Which of 9 crystals of space group R3 has a minimum direct gap of 2.156 eV, within 0.100 eV? To find out, we run r2SCAN+rVV10 calculations in VASP, one candidate per run. One thing to keep in mind is that the structures were relaxed beforehand with a different method, PBEsol. For every candidate, we already know the mean atomic mass, listed here:

```
candidate    mean atomic mass (u)
Li2TaNbO6                      38
Sc2AlGaO6                      28
Ce2SnPbO6                      70
AlGaIn2Se6                     80
Li2NbBiO6                      41
Al4GaIn3O12                    36
GaIn3O6                        51
AlGaIn2O6                      42
AlGaIn2S6                      52
```

Because earlier results for crystals of space group R3 show a higher mean atomic mass mostly paired with a smaller minimum direct gap, the mean atomic mass guides which candidate to try.

1. We start with Ce2SnPbO6, whose minimum direct gap comes out as 1.334 eV.
2. This undershoots. The search turns to AlGaIn2S6, whose mean atomic mass is lower at 52 u. The result is 1.799 eV.
3. From a straight line through the last two results, we'd want a mean atomic mass around 38 u. That points to Li2TaNbO6 (38 u), with a result of 3.968 eV.
4. A linear estimate from the last two results suggests a mean atomic mass of roughly 50 u. The nearest remaining candidate is GaIn3O6, with 51 u, and it gives 2.132 eV.

Here we have it: this crystal is the one we wanted.